The task is to pick, from 11 antimony-doped crystals, a crystal with a change in volume per atom of 1.2 % within 0.2 %. We calculate the change in volume per atom with r2SCAN in the unnamed plane-wave code, one candidate at a time. Earlier calculations give the distance to the site's neighbours for every candidate, as listed in the following table.

```json
[
  {"candidate": "Sr5TeSe4", "crystal structure": "I4/m", "defect": "Sb-doped, cell of 40 atoms", "mean distance to neighbours (Å)": 3.2960},
  {"candidate": "Al2NiO4", "crystal structure": "spinel", "defect": "Sb-doped, cell of 28 atoms", "mean distance to neighbours (Å)": 2.0951},
  {"candidate": "LiNbO3", "crystal structure": "R3c", "defect": "Sb-doped, cell of 40 atoms", "mean distance to neighbours (Å)": 2.2434},
  {"candidate": "Sr2ZnBiP", "crystal structure": "P2_1/m", "defect": "Sb-doped, cell of 30 atoms", "mean distance to neighbours (Å)": 2.6621},
  {"candidate": "In3AgP2Te2", "crystal structure": "P-4m2", "defect": "Sb-doped, cell of 32 atoms", "mean distance to neighbours (Å)": 2.8439},
  {"candidate": "Si4GeSn3", "crystal structure": "P2", "defect": "Sb-doped, cell of 32 atoms", "mean distance to neighbours (Å)": 2.7092},
  {"candidate": "TiSiC2", "crystal structure": "R3m", "defect": "Sb-doped, cell of 28 atoms", "mean distance to neighbours (Å)": 2.1269},
  {"candidate": "Cd2SiGeO6", "crystal structure": "R3", "defect": "Sb-doped, cell of 40 atoms", "mean distance to neighbours (Å)": 2.0069},
  {"candidate": "CuAgHgGeTe4", "crystal structure": "I-4", "defect": "Sb-doped, cell of 32 atoms", "mean distance to neighbours (Å)": 2.8615},
  {"candidate": "Ga2TeS2", "crystal structure": "I4_1md", "defect": "Sb-doped, cell of 40 atoms", "mean distance to neighbours (Å)": 2.6260},
  {"candidate": "RuSi", "crystal structure": "CsCl type", "defect": "Sb-doped, cell of 32 atoms", "mean distance to neighbours (Å)": 2.6081}
]
```

Since earlier results for antimony-doped crystals show that a larger distance to the site's neighbours mostly goes with a smaller change in volume per atom, this trend serves as a guide in the search. Starting with Sb-doped TiSiC2, we obtain 3.1 %. The value lies above the target, so the next candidate should have a larger distance to the site's neighbours. We choose Sb-doped RuSi (2.6081 Å) and obtain 2.6 %. Since the result is too high, we move to Sb-doped CuAgHgGeTe4, whose distance to the site's neighbours of 2.8615 Å is larger. Its result is 1.9 %. This is too high, so we turn to a crystal with a larger distance to the site's neighbours: Sb-doped Sr5TeSe4, with 3.2960 Å. It gives 1.2 %. This is the crystal we wanted, and the search ended after four runs.